Here I try to find, out of 10 crystals of space group R-3c, one whose degree of spin polarisation near the Fermi level is 19.9 % within 3.0 %. Each candidate is calculated separately with PBEsol in VASP 6.6.1.

Earlier calculations provide the volume per atom for each candidate, as follows.

| candidate | volume per atom (Å³) |
|---|---|
| Co3C | 9.2 |
| Fe2O3 | 8.5 |
| Cu2Br3 | 20.9 |
| VBO3 | 8.8 |
| TiBO3 | 9.2 |
| InFeO3 | 10.2 |
| MnBO3 | 8.9 |
| YFeO3 | 10.4 |
| YNiO3 | 10.2 |
| FeCO3 | 9.4 |

My choice was guided by earlier results for crystals of space group R-3c. In these, a larger volume per atom mostly comes with a lower degree of spin polarisation near the Fermi level. I start with MnBO3, whose degree of spin polarisation near the Fermi level comes out at 100.0 %. To bring the value down, I pick Cu2Br3, with a larger volume per atom (20.9 Å³), and get 19.1 %. This is the crystal I was looking for.